The question is which of 8 crystals of space group Pm has an effective hole mass of 0.703 mₑ, within 0.020 mₑ. The effective hole mass is calculated for one candidate at a time with LDA in CP2K. Before these calculations, the structures were relaxed with PBEsol. The band gap of each candidate is known from earlier calculations and is listed in the following table.

```
candidate	band gap (eV)
Zn6Te3Se2S	0.8
Mg6Te3Se2S	1.7
NaLaZn2Cd2P4	0.6
Zn6Cd2TeSeS6	0.4
Al3InP4	1.5
Al6Sb5As	0.7
Al3InN4	2.2
Al3InAs4	1.1
```

Earlier results for crystals of space group Pm show that those with a larger band gap mostly have a larger effective hole mass. This guides the choice of the next candidate.

1. For Al6Sb5As, the first candidate, the calculation gives 0.177 mₑ.
2. The result falls short of the target. The next candidate is therefore Al3InN4, whose band gap is larger at 2.2 eV. Its result is 0.705 mₑ.

Since this crystal matches the target of 0.703 mₑ, the search concludes with it.